We looked for the pressure at which the lattice parameter a of Ti4CN3 (Pmmm) comes to 2.958 Å, allowing a tolerance of 0.002 Å. Each run used GFN1-xTB in tblite. Bear in mind that we can only look at 0, 3, 6, 9 and 12 GPa, since those are the settings for which runs can be done here.

At 12 GPa, the starting point, the result is 2.937 Å. The value so far is too low. Since pressure usually shortens the lattice parameters, the next setting to try is 6 GPa, which gives 2.959 Å. The search is finished: the result lies within the tolerance, reached in two runs. An interpolation between the runs puts the point where the value equals 2.958 Å at about 6.27 GPa.